A search of crystals of space group Cmmm by maximum zone-centre phonon frequency without LO shift

Among 13 crystals of space group Cmmm, I searched for one with a maximum zone-centre phonon frequency without LO shift of 334.8 cm⁻¹, within 20.0 cm⁻¹. The calculations used PBE in the unnamed code, one candidate per run.

Each candidate's volume per atom is known from earlier calculations, as follows:

<table>
<tr><th>candidate</th><th>volume per atom (Å³)</th></tr>
<tr><td>La2AlGa3Ni2</td><td>20.105</td></tr>
<tr><td>W3MoSi8</td><td>13.651</td></tr>
<tr><td>ZrSiO4</td><td>10.536</td></tr>
<tr><td>VSi</td><td>13.001</td></tr>
<tr><td>TiWO4</td><td>11.042</td></tr>
<tr><td>ZrGeO4</td><td>11.459</td></tr>
<tr><td>Nb2Se5</td><td>29.934</td></tr>
<tr><td>MnFe3</td><td>11.257</td></tr>
<tr><td>HfGeO4</td><td>11.332</td></tr>
<tr><td>Si2GeSnO8</td><td>9.530</td></tr>
<tr><td>NbMn</td><td>14.626</td></tr>
<tr><td>TiGeO4</td><td>10.237</td></tr>
<tr><td>TaVO4</td><td>11.255</td></tr>
</table>

The choice was guided by earlier results for crystals of space group Cmmm. In those, a larger volume per atom mostly came with a lower maximum zone-centre phonon frequency without LO shift.

I started with Nb2Se5, which gives 232.5 cm⁻¹. The result is below the target. I moved to a crystal with a smaller volume per atom, La2AlGa3Ni2 with 20.105 Å³. It comes out at 324.3 cm⁻¹. That settles it, after two runs in total.